We sought to identify which of 8 crystals of space group I4mm has a formation energy of −0.595 eV/atom, to within 0.090 eV/atom, by calculating the formation energy of one candidate at a time with PBE in ABINIT 10.8.3. Earlier calculations provide the mean nearest-neighbour distance of each candidate. These are collected in the following table.

\begin{tabular}{lr}
\hline
candidate & mean nearest-neighbour distance (Å) \\
\hline
KLi2AuO2 & 2.12 \\
Cs2SnI4BrCl & 3.06 \\
K2SnI4BrCl & 3.01 \\
Cs5Sr2Bi2Sb & 3.81 \\
CaTi2PbO6 & 1.98 \\
Ba3SrI4F4 & 2.91 \\
Cs5Sr2BiSb2 & 3.79 \\
Rb2SnI4BrCl & 3.04 \\
\hline
\end{tabular}

Among crystals of space group I4mm, earlier results show that a larger mean nearest-neighbour distance generally goes with a higher formation energy. This trend guided the choice of candidates.

The first candidate, Ba3SrI4F4, gave a formation energy of −2.932 eV/atom.

To raise the value, a candidate with a larger mean nearest-neighbour distance was selected. Cs5Sr2Bi2Sb, with 3.81 Å, gave −0.550 eV/atom.

This crystal thus satisfies the target of −0.595 eV/atom and concludes the search.